Screening crystals that contain nickel for a chosen effective hole mass

Among 14 crystals that contain nickel, we seek one whose effective hole mass is 1.082 mₑ, to within 0.070 mₑ. Each candidate is calculated in turn with PBE, using CP2K.

Earlier calculations provide the band gap for every candidate. These values are collected below.

```
candidate              band gap (eV)
Rb3KNi2O4 (Amm2)               1.124
ZrNiGe (half-Heusler)          0.709
Na2NiO2 (I4/mmm)               1.075
LuNiP (half-Heusler)           0.533
RbK3Ni2O4 (Amm2)               1.029
Zr4NiPd3Sn4 (P-43m)            0.353
RbKNiO2 (Cmcm)                 1.091
HfNiSi (half-Heusler)          0.708
HfNiGe (half-Heusler)          0.578
TiNiSi (half-Heusler)          0.772
Na2NiCl4 (Pbam)                1.363
Ti3NiPt2Ge3 (I-4m2)            0.711
TiNiGe (half-Heusler)          0.646
Zr4Ni3PdSn4 (P-43m)            0.302
```

Earlier results for crystals that contain nickel show that those with a larger band gap mostly have a larger effective hole mass as well. This guides the choice of the next candidate.

Starting with Na2NiCl4, we obtain 2.222 mₑ.

The value lies above the target, which points to a crystal with a smaller band gap. For RbK3Ni2O4, with 1.029 eV, the result is 1.670 mₑ.

The last two results suggest, on a straight line, a band gap of about 0.673 eV. We therefore calculate TiNiGe, whose band gap of 0.646 eV is the closest remaining, and obtain 0.879 mₑ.

Joining the last two results by a straight line, we expect the target at a band gap of roughly 0.744 eV. Among the candidates left, TiNiSi (0.772 eV) is nearest, and its result is 1.121 mₑ.

This crystal is therefore the one sought, and the search ends here.